Which of the crystals of three elements has the elastic constant C11 we want

So we have 15 crystals of three elements to pick from. Target elastic constant C11: 333.4 GPa, tolerance 20.0 GPa. Calculations are PBEsol in the unnamed code, one crystal at a time. First, the mean nearest-neighbour distance of each candidate. These come from earlier calculations.

| candidate | mean nearest-neighbour distance (Å) |
|---|---|
| La3AlN (Pm-3m) | 2.722 |
| KAgO (I4/mmm) | 2.244 |
| TiNbMo2 (Heusler) | 2.737 |
| AgInTe2 (I-42d) | 2.762 |
| TiSiC2 (P3m1) | 1.929 |
| Li2CdAg (F-43m) | 2.797 |
| LiTaO2 (P6_3/mmc) | 2.109 |
| Ti3CdC (Pm-3m) | 2.269 |
| SnSiO4 (I4_1md) | 1.810 |
| ZnBeS2 (I-42d) | 2.157 |
| Ta2WN3 (P-6) | 2.064 |
| InNi2Cu (P4/mmm) | 2.596 |
| TaAlC2 (R-3m) | 2.172 |
| GeSn4Te5 (I4) | 2.992 |
| BaCu2S2 (I4/mmm) | 2.533 |

We look at earlier results for crystals of three elements. Those with a larger mean nearest-neighbour distance mostly show a lower elastic constant C11. So we choose with that in mind.

The first run is LiTaO2, and it gives 478.5 GPa. That's above the target. We go for a larger mean nearest-neighbour distance: Ti3CdC, with 2.269 Å. Result: 338.1 GPa. That is close enough to 333.4 GPa. We are done after two runs.